At which biaxial strain in the (001) plane does the volume per atom of NaMgF3 (Pnma) reach 11.43 Å³, within 0.02 Å³? We answer this with calculations using PBEsol in the unnamed plane-wave code. Only a fixed set of settings is available. These are 0, +0.75, +1.5 and +2.25 %.

A first run at 0 % gives 11.31 Å³. Our value is too low. It is known that stretching a crystal usually gives it more volume. This points to +1.5 % as the next setting. With +1.5 %, the value is 11.52 Å³. A linear estimate from the last two runs points to about +0.86 %. We take the nearest setting, +0.75 %. The result is 11.42 Å³. The run at +0.75 % gives 11.42 Å³. That is close enough to 11.43 Å³. We needed three runs in total.